Target: a lattice parameter c of 9.4139 Å for SrYIr4C4 (F222), within 0.0100 Å. Setting: pressure. Method: PET-MAD-S 1.6 in UPET 0.3.1. Calculations are available only at 0, 2, 4, 6 and 8 GPa.

The first run, at 0 GPa, gives 9.5513 Å.

The value so far is too high. Since pressure usually shortens the lattice parameters, the next run uses 4 GPa. It gives 9.4175 Å.

The result lies within the tolerance. The search ends after two runs.